Screening crystals that contain arsenic by transverse speed of sound

This search goes through 10 crystals that contain arsenic looking for a transverse speed of sound of 5.934 km/s within 0.050 km/s. The transverse speed of sound of each candidate comes from a separate PET-OMat-S calculation in UPET. The table below lists the volume per atom of each candidate, taken from earlier calculations.

```
candidate   structure  volume per atom (Å³)
Mg6SbAs3         R-3m                  25.3
Al4SbAs2P          Pm                  24.3
Li2FeCoAs2      P-4m2                  14.5
ThAs2          P4/nmm                  24.3
TaNb3As2P2       Pmm2                  17.0
B5As2N3          Imm2                   8.7
AlGa4As5          R3m                  23.8
ThAsTe         P4/nmm                  27.6
Zn2Ge2AsP3         C2                  21.2
ZnGeAsP           R3m                  22.3
```

The search draws on a trend seen in earlier results for crystals that contain arsenic: a larger volume per atom mostly comes with a lower transverse speed of sound.

The first candidate is ZnGeAsP, and its transverse speed of sound comes out at 2.253 km/s. Since we fell short, the next choice is B5As2N3, with a smaller volume per atom of 8.7 Å³. Its result is 5.921 km/s. This crystal meets the target within the tolerance. The search took two runs in total.